Task: find the strain along [001] under uniaxial stress at which the volume per atom of Mn2AlCo4Ge (P4/mmm) reaches 11.34 Å³ within 0.01 Å³, using PBEsol calculations in GPAW 26.7.0. Runs are possible only at -1.5, 0, +1.5 and +3 %.

A first run at 0 % yields 11.29 Å³. The value is too low. Since stretching a crystal usually gives it more volume, the next setting is +3 %, which gives 11.38 Å³.

A linear estimate puts the target at about +1.7 %, so +1.5 % is next and gives 11.34 Å³. The result is close enough to 11.34 Å³, so the search is complete after three runs.